Target formation energy within crystals of four elements

The question is which of 11 crystals of four elements reaches a formation energy of −0.385 eV/atom, within 0.060 eV/atom. Candidates are calculated one after another using r2SCAN in the unnamed plane-wave code.

The table gives the mean atomic mass of each candidate, known in advance.

| candidate | mean atomic mass (u) |
|---|---|
| Zr3Al3Cu2Pt (P-62m) | 75 |
| GaAgTeSe (P4/mmm) | 96 |
| InCuTeS (P1) | 85 |
| InPSe2S2 (C2) | 61 |
| Ba2ScSbO6 (P4/mmm) | 54 |
| Ga3InSbAs3 (Cm) | 84 |
| Al5SbAsP3 (R3m) | 42 |
| YSc2AlN4 (R3m) | 33 |
| Hf3TaSiC (Aem2) | 126 |
| ZnAlSeN (R3m) | 46 |
| ZrHfSiGe (Pmma) | 93 |

For crystals of four elements, earlier calculations found a higher formation energy mostly where the mean atomic mass is higher. The next candidate is picked on that basis.

1. The search begins with ZnAlSeN, whose formation energy is −0.714 eV/atom.
2. To raise the result, the next crystal has a higher mean atomic mass: InPSe2S2, at 61 u. Its calculation gives −0.439 eV/atom.

Found after two runs: this crystal is within the tolerance of the target value.